**Finding the biaxial strain in the (001) plane that gives WMoN2 (Pmm2) a target Fermi velocity**

We want the Fermi velocity of WMoN2 (Pmm2) to come to 5.266 ×10⁵ m/s, give or take 0.020 ×10⁵ m/s, and we look for the biaxial strain in the (001) plane that does this. Each run is a PBEsol calculation in VASP 6.6.1. Keep in mind that runs are possible only at 0, +1, +2 and +3 %.

The first run, at 0 %, gives 5.614 ×10⁵ m/s. With the first run at one end of the range giving too high a value, the search can only continue toward the other end. The next step is +2 %, which yields 5.387 ×10⁵ m/s.

A straight line through the last two runs reaches the target at about +3.1 %. The nearest setting available is +3 %, and it gives 5.268 ×10⁵ m/s. This is close enough to 5.266 ×10⁵ m/s, so the search is complete after three runs.

The following table summarises the runs discussed so far, from first to last.

```
strain (%)  mean Fermi velocity (×10⁵ m/s)
0                                    5.614
2                                    5.387
3                                    5.268
```